Target: a minimum direct gap of 2.193 eV ± 0.005 eV for ZnTe (zinc blende). Parameter varied: strain along [111] under uniaxial stress. Method: HSE06, VASP. Structural relaxation preceded these calculations and was done with r2SCAN. The available settings are limited to 0, +0.5, +1 and +1.5 %, and each run uses one of these.

First setting: 0 %. Result: 2.250 eV.

The first run used an end setting of the range and its result was too high, so only settings on one side remain. The next is +0.5 %, which gives 2.221 eV.

Drawing a straight line through the two latest results puts the target near +0.98 %, so the next run is at +1 %. It gives 2.191 eV.

The value is within the tolerance, which ends the search after three runs.